Target: a mean nearest-neighbour distance of 2.6012 Å ± 0.0020 Å for Ca3PbO (Pm-3m), by adjusting the pressure. Calculations: PBEsol, GPAW 26.7.0. Only the settings 0, 1, 2 and 3 GPa are available for runs.

We start at 2 GPa and obtain 2.5736 Å.

The value so far is too low. Since pressure usually brings the atoms closer together, the next setting is 1 GPa, which gives 2.5873 Å.

A linear estimate from the last two points puts the target near 0.0 GPa. We run at 0 GPa, the closest setting, and get 2.6016 Å.

With this result inside the tolerance, the search is complete.